The aim is to identify which of 12 crystals of space group P-43m has a bulk modulus of 54.24 GPa within 3.00 GPa. Candidates are calculated one after another with r2SCAN in VASP.

The following table lists the volume per atom of every candidate, as known from earlier calculations.

| candidate | volume per atom (Å³) |
|---|---|
| Ge7C | 19.86 |
| Al4Sb3P | 27.01 |
| GaAl3As4 | 22.84 |
| Al4SbAs3 | 24.44 |
| Si3Sb4 | 28.13 |
| Al4P3N | 17.37 |
| NbAg3S4 | 27.61 |
| MgHg3Te4 | 35.08 |
| Cu3PSe4 | 20.53 |
| MgBe3Te4 | 25.36 |
| Mg4Se3S | 25.23 |
| Si7C | 17.27 |

The choice of candidates is guided by earlier results for crystals of space group P-43m, in which a larger volume per atom mostly goes with a lower bulk modulus. For GaAl3As4, the first candidate, the calculated bulk modulus is 75.61 GPa. This result is above the target, so a crystal with a larger volume per atom is taken next: NbAg3S4, whose volume per atom is 27.61 Å³. It gives 24.96 GPa. A linear estimate from the last two results places the target near a volume per atom of 24.85 Å³. The closest remaining candidate is Mg4Se3S, at 25.23 Å³, which yields 52.92 GPa. With this result inside the tolerance, the crystal is identified as the one sought, after three runs.